**Finding the biaxial strain in the (100) plane that gives KAs2HO6 (P2_1/c) a desired minimum direct gap**

Here the question is at which biaxial strain in the (100) plane the minimum direct gap of KAs2HO6 (P2_1/c) comes to 2.680 eV (within 0.005 eV). Calculations with PBE in VASP provide the answer. Runs are available at 0, +1.2, +2.4 and +3.6 % and at no other settings.

Our first calculation was done at 0 %. It yields 2.725 eV. Because the first run was already at a limit of the range and came out too high, the remaining choices all fall on one side. +2.4 % was next in line and produced 2.628 eV. From a straight line through the last pair of results, the target should be reached near +1.1 %. The nearest setting available to us is +1.2 %, and it yields 2.678 eV. This is within the tolerance of the target value, so the search ends here after three runs.